To find the strain along [0001] under uniaxial stress that gives Sc2Al2In3N7 (R3m) a band gap of 2.11 eV (within 0.01 eV), I ran a series of r2SCAN calculations in VASP. The set of settings is fixed at 0, +0.5, +1 and +1.5 %, and runs outside that set are not possible.

I started at 0 %, which gives 2.15 eV.

At an end of the range, the first value was too high. There is nothing further out to try, so the search steps inward to +1 %, where the value is 2.06 eV.

Fitting a straight line to the last two runs gives roughly +0.44 %. Taking the nearest available setting, +0.5 %, the result is 2.11 eV.

That falls within the tolerance around the target, which ends the search.

For reference, the table below lists every run from above in the order they were run.

```
strain (%)	band gap (eV)
0	2.15
1	2.06
0.5	2.11
```